At which share of Se replaced by S does Sb4Te3Se3 (C2/m) have a lattice parameter c of 7.1034 Å, within 0.0060 Å? The calculations below, done with PBEsol in VASP, answer this. The available settings for runs are 0, 33.3, 66.7 and 100 %, and no others.

Starting at 100 % gives 7.0565 Å. With the first run at the limit of the range giving a value that was too low, every remaining setting lies on one side of it. Next in line was 33.3 %, which gave 7.1409 Å.

The linear estimate from the last two runs is about 63 %. The closest setting available is 66.7 %, giving 7.1006 Å. This lies within the tolerance of the target, which ends the search.